Which of these 10 crystals that contain strontium has a Young's modulus of 99.32 GPa, to within 8.00 GPa? To find out, we calculate the Young's modulus for one candidate at a time, using PBEsol in VASP. The following table gives one value per candidate: its mean nearest-neighbour distance, as found in earlier calculations.

| candidate | mean nearest-neighbour distance (Å) |
|---|---|
| SrScGeH (P-6m2) | 2.435 |
| BaSrHf2O6 (I-42m) | 2.199 |
| BaSrNb2O6 (Fm-3m) | 2.190 |
| SrNiO2 (P4/mmm) | 2.069 |
| Sr2BrN (R-3m) | 2.764 |
| BaSr2Cl6 (P-6) | 3.014 |
| SrHfAl2O6 (P4/mmm) | 1.972 |
| SrAl2As2 (P6_3/mmc) | 2.647 |
| SrCaTi2O6 (Fm-3m) | 2.096 |
| SrRu2As2 (I4/mmm) | 2.594 |

Earlier results for crystals that contain strontium show that those with a larger mean nearest-neighbour distance mostly have a lower Young's modulus. We can use this to guide our choice among the candidates.

1. The first candidate is BaSrNb2O6. Its Young's modulus comes out as 236.32 GPa.
2. Since the value exceeds the target, the next candidate should have a larger mean nearest-neighbour distance. The calculation for SrAl2As2, whose mean nearest-neighbour distance is 2.647 Å, gives 95.13 GPa.

That is within the tolerance, which means we have found the crystal we wanted.